Log: screening crystals of space group Fm-3m by band gap

I want to find which of 15 crystals of space group Fm-3m has a band gap of 5.1 eV, within 0.1 eV. I calculate the band gap for one candidate at a time with PW91 in FLEUR. The crystal structures had been relaxed with PBEsol before these calculations. Candidates with their mean atomic mass, known in advance:

| candidate | mean atomic mass (u) |
|---|---|
| NaSbF6 | 32.3 |
| KIn3 | 95.9 |
| Fe3Ge | 60.0 |
| TaAlPb2O6 | 71.8 |
| HfRuPb2O6 | 79.0 |
| Li2TaNbO6 | 38.4 |
| Cd3Ge | 102.5 |
| K2SnBr6 | 75.1 |
| LaLuAl2O6 | 46.4 |
| Ge3Sn | 84.1 |
| Cs2SnBr6 | 96.0 |
| LuAl2BiO6 | 53.4 |
| Cs2CuBiCl6 | 75.1 |
| Mg2TaAlO6 | 35.3 |
| NaSr2ClO6 | 33.0 |

Earlier results for crystals of space group Fm-3m show that those with a higher mean atomic mass mostly have a smaller band gap. I use this to choose the next candidate.

1. The first candidate is LaLuAl2O6, and its band gap comes out as 3.3 eV.
2. That falls short, so I went to a lower mean atomic mass with NaSbF6 (32.3 u): 5.1 eV.

This is within tolerance, so the search ends here after two runs.